Among 11 crystals that contain tin, one with a Fermi velocity of 3.94 ×10⁵ m/s, within 0.30 ×10⁵ m/s, is sought. Calculations use PBEsol in PySCF, one candidate per run. All structures had been relaxed with r2SCAN before these calculations.

Known mean atomic mass for all candidates is listed below.

| candidate | mean atomic mass (u) |
|---|---|
| SnSe (CsCl type) | 98.84 |
| SnSb (zinc blende) | 120.23 |
| SnSb (P6/mmm) | 120.23 |
| SnTe (CsCl type) | 123.16 |
| Pt2Sn (I4/mmm) | 169.62 |
| SiSn (R-3m) | 73.40 |
| Cu2AgSn (Heusler) | 88.42 |
| ZnSnSe2 (P4/mmm) | 85.51 |
| Ca2GeSn (Amm2) | 67.87 |
| SiGeSn2 (R3m) | 84.53 |
| AuSn (P4/mmm) | 157.84 |

Earlier results for crystals that contain tin show that those with a higher mean atomic mass mostly have a higher Fermi velocity. This guides the choice of the next candidate.

The first candidate is SiSn, with a Fermi velocity of 4.49 ×10⁵ m/s. The result is above target. Next is Ca2GeSn, with a lower mean atomic mass of 67.87 u, giving 4.06 ×10⁵ m/s. With this result inside the tolerance, this crystal is the answer. The search ends.